Determination of the biaxial strain in the (0001) plane at which Zn2CdHgS4 (P3m1) attains a prescribed density

This problem asks for the biaxial strain in the (0001) plane that brings the density of Zn2CdHgS4 (P3m1) to 5.250 g/cm³, within 0.010 g/cm³. Each run is a PBEsol calculation in VASP. The settings for which runs can be made are limited to 0, +1, +2 and +3 %. Values between or beyond these cannot be calculated.

Starting at 0 %, the calculation gives 5.378 g/cm³. The result so far is too high, and since stretching a crystal usually lowers its density, the setting +1 % is the appropriate next step. It gives 5.312 g/cm³. Taking the last two runs and assuming a straight line, the target is expected near +1.9 %. The nearest possible setting is +2 %, and it gives 5.247 g/cm³. The target is reached at +2 %, where the result is 5.247 g/cm³. This required three runs.